At which strain along a shortest lattice vector under uniaxial stress does ZrHfSe4 (single layer) have an ionisation energy of 5.33 eV? Tolerance 0.01 eV. Runs use PBE in CP2K. Relaxation was done separately, with PBEsol. We can compute at -3, -1.5, 0, +1.5 and +3 % and at no other settings.

First calculation at 0 % gives 5.57 eV.

Over the target. A second setting is needed, −3 %. Result is 5.33 eV. This meets the target of 5.33 eV. Done after two runs.